Goal: an effective hole mass of 0.88 mₑ, within 0.02 mₑ, among 10 crystals that contain hafnium. The effective hole mass comes from r2SCAN+D3(BJ) calculations in GPAW 26.7.0, one candidate at a time.

Earlier calculations already give the minimum direct gap for every candidate. These values are collected in the following table.

```
candidate,structure,minimum direct gap (eV)
HfSe2,CdI2 type,1.8
Zr2HfSnS8,Cm,1.3
ZrHfSnS6,P3m1,1.9
ZrHfS4,P3m1,1.9
HfSeS,P2_1/m,1.2
HfPtS4,P2/m,1.2
Hf2TiSe3S3,Cm,0.6
HfSn2S6,P-3m1,2.0
Hf2SnS6,C2/m,1.7
ZrHfTi2S8,P2/m,0.5
```

Among crystals that contain hafnium, the minimum direct gap and the effective hole mass have mostly risen together in earlier results: where the minimum direct gap is larger, the effective hole mass is usually larger. The search uses this as a guide.

I start with HfPtS4, which gives 0.66 mₑ.

The result is below the target. I turn to a crystal with a larger minimum direct gap, HfSe2 (1.8 eV), which gives 0.32 mₑ.

HfSe2 does not follow the rule of thumb: its result moved away from the target. So minimum direct gap is not the whole story. The search goes on. Since the value is too low, a larger minimum direct gap is needed. HfSn2S6 has 2.0 eV and gives 1.05 mₑ.

Above target. The next choice is ZrHfSnS6, with a smaller minimum direct gap of 1.9 eV, giving 0.87 mₑ.

The search is complete after four runs, since this crystal is the one that was looked for.